Which pressure gives MoSnTe2S2 (P-6m2) a lattice parameter a of 3.4809 Å, within 0.0040 Å? This is determined with LDA in CP2K 2026.2. The available settings are limited to 0, 1.5, 3, 4.5 and 6 GPa.

The first run, at 1.5 GPa, gives 3.5294 Å. The current value is too high. It is known that pressure usually shortens the lattice parameters. The next setting is therefore 3 GPa, giving 3.5099 Å. Right direction, too short a step. The next run, at 4.5 GPa, gives 3.4914 Å. A linear estimate through the last two results gives about 5.4 GPa. Nearest available is 6 GPa: 3.4738 Å. No available setting gives 3.4809 Å within the tolerance. It falls between the results for 4.5 GPa and 6 GPa, and the closer of these is 6 GPa, with 3.4738 Å. Linear interpolation suggests about 5.4 GPa.